**Fermi velocity of TiSi (Cmmm) as a function of strain along [001] under uniaxial stress**

Calculations with PBE in GPAW are used to find the strain along [001] under uniaxial stress at which the Fermi velocity of TiSi (Cmmm) comes to 4.471 ×10⁵ m/s, allowing a deviation of 0.010 ×10⁵ m/s. The available settings are restricted to -3.6, -2.4, -1.2 and 0 %, and no intermediate values can be computed.

The search begins at -1.2 %, where the value obtained is 4.407 ×10⁵ m/s.

This is too low. Since a single run does not show in which direction to proceed, a second run is made at 0 %. It gives 4.473 ×10⁵ m/s. It agrees with the target of 4.471 ×10⁵ m/s within the tolerance, which concludes the search.